**Band gap screening across crystals of space group Amm2**

Target: band gap equal to 0.716 eV within 0.100 eV, among 11 crystals of space group Amm2. Method G0W0@PBE, code VASP 6.6.1, one candidate per run. Geometries come from an earlier relaxation with PBEsol.

Mean atomic mass is available for all candidates beforehand:

```
candidate	mean atomic mass (u)
SrTiO3	37
CaZn2CdO4	43
Al2GaInAs3P	62
Al3InSb2As2	74
K2TaNbO6	45
PbTiO3	61
AlGaB2N4	22
AlGa3P4	45
HfTiPb2O6	74
Al3InAs4	62
GaIn3As2P2	78
```

In crystals of space group Amm2, the mean atomic mass and band gap have mostly moved in opposite directions in earlier results: a higher mean atomic mass, a smaller band gap. That is used to pick the next candidate.

I started with AlGaB2N4. Result: 4.405 eV. Since the value is too high, a higher mean atomic mass is needed. GaIn3As2P2, with 78 u, gives 0.660 eV. This crystal meets the target within the tolerance. Total: two runs.